This entry determines, by calculations with rigid-ion Morse in LAMMPS, the pressure that brings the lattice parameter a of Sr2ZrTiO6 (P4/mmm) to 4.070 Å within 0.003 Å. The settings open to calculation are restricted to 0, 2, 4 and 6 GPa.

Starting at 0 GPa, one obtains 4.093 Å. The last value was too high, and pressure usually shortens the lattice parameters. Accordingly, 4 GPa is tried next and yields 4.064 Å. With the target between the values for 0 GPa and 4 GPa, the next calculation is made at 2 GPa, yielding 4.078 Å. The search ends without a setting within the tolerance. Neighbouring settings 2 GPa and 4 GPa give results on either side of 4.070 Å. Of these, 4 GPa is closer, with 4.064 Å. Interpolating linearly places the target at about 3.1 GPa.